Which of 12 crystals of space group R-3m that contain nitrogen has a band gap of 3.7 eV, within 0.1 eV? The band gap is calculated with PBE in ABINIT, one candidate at a time. Structural relaxation preceded these calculations and used PBEsol.

The table lists the known mean atomic mass of every candidate.

```
candidate   mean atomic mass (u)
Zr2Mo2C3N                  53.05
Zr2Hf2C3N                  73.68
Al4InN5                    29.28
ScGaN2                     35.67
Sc3GaN4                    32.58
Sc2Al2InN5                 32.87
Zr2Ti2VN5                  39.92
CaCN2                      20.03
Ge5SnN8                    42.42
Zr4C3N                     51.87
CaSnN2                     46.70
ScAlN2                     24.99
```

Among crystals of space group R-3m that contain nitrogen, a higher mean atomic mass has mostly gone with a smaller band gap in earlier results, and the search uses this as a guide.

Starting with Sc2Al2InN5, the result is 1.4 eV. To raise the result, a crystal with a lower mean atomic mass is taken: CaCN2 (20.03 u). Its result is 3.7 eV. This crystal meets the target of 3.7 eV within the tolerance and is the one that was looked for.